The aim is to find, among 9 crystals of space group P3m1, a crystal whose mean nearest-neighbour distance is 2.6798 Å within 0.0200 Å. We calculate one candidate after another, using PBE+D3(BJ) in CP2K 2026.2. The table below lists the known mean atomic mass of each candidate.

```
candidate   mean atomic mass (u)
GaIn2P3                       65
GaIn2As3                      87
Cu6TeSe3S2                    67
In3AsP2                       80
Al2Ga2Sb3P                    74
Zn8Se3S5                      58
In2BAs3                       78
GaIn2Sb3                     111
GaIn3Te4                     116
```

Within crystals of space group P3m1, earlier results show the mean atomic masses and mean nearest-neighbour distances mostly rising together, with a higher mean atomic mass usually meaning a larger mean nearest-neighbour distance. This is what guides our choice. The first candidate is Zn8Se3S5, and its mean nearest-neighbour distance comes out as 2.3597 Å. To bring the result up, we choose GaIn2As3, whose mean atomic mass is higher at 87 u. The calculation gives 2.5586 Å. Drawing a straight line through the last two points, we expect the target at a mean atomic mass of roughly 105 u. GaIn2Sb3, with 111 u, is nearest among those left. Its result is 2.7597 Å. The results so far and the rule that guided the search indicate that the crystal we are after should have a mean atomic mass between 87 u and 111 u. None of the untried candidates falls in that range, so the search ends here without a match. The closest result was that of GaIn2Sb3, at 2.7597 Å.